For ZrHfO4 (P-4m2), the aim is to locate the strain along [001] under uniaxial stress at which the minimum optical phonon frequency equals 85 cm⁻¹ within 1 cm⁻¹. The runs below were done with PBEsol in VASP. Calculations for this entry are available only at 0, +0.8, +1.6 and +2.4 %.

The first run, at 0 %, gives 98 cm⁻¹. Too high at the extreme setting, so the next run moves inward. At +1.6 % the result is 85 cm⁻¹. The value is close enough to the target of 85 cm⁻¹, which ends the search after two runs.